The question here is which of 8 crystals of space group R3 that contain oxygen has a band gap of 7.1 eV, to within 0.1 eV. I calculated the band gap of the candidates one after another with PBE0, using VASP 6.6.1. The structures used here had been relaxed with LDA in advance. The candidates and their known mean atomic masses are shown in the table below.

<table>
<tr><th>candidate</th><th>mean atomic mass (u)</th></tr>
<tr><td>NaTaNbCuO6</td><td>46</td></tr>
<tr><td>HfTiMn2O6</td><td>43</td></tr>
<tr><td>TiMn2SnO6</td><td>37</td></tr>
<tr><td>AlGa2InO6</td><td>38</td></tr>
<tr><td>Sc2AlInO6</td><td>33</td></tr>
<tr><td>ScAlGaInO6</td><td>35</td></tr>
<tr><td>Li2TaVO6</td><td>34</td></tr>
<tr><td>Sc3GaO6</td><td>30</td></tr>
</table>

For crystals of space group R3 that contain oxygen, previous results indicate that the band gap is mostly smaller when the mean atomic mass is higher. This guided my selection.

The search opened with HfTiMn2O6, which yielded 3.4 eV.

The result lies below the target, which calls for a lower mean atomic mass. I took Sc2AlInO6, at 33 u, and its calculation gave 6.2 eV.

Drawing a straight line through the two most recent points, I expect the target at a mean atomic mass of roughly 30 u. I therefore calculated Sc3GaO6, whose mean atomic mass of 30 u is the closest left, and obtained 7.1 eV.

This crystal is therefore the one I was looking for.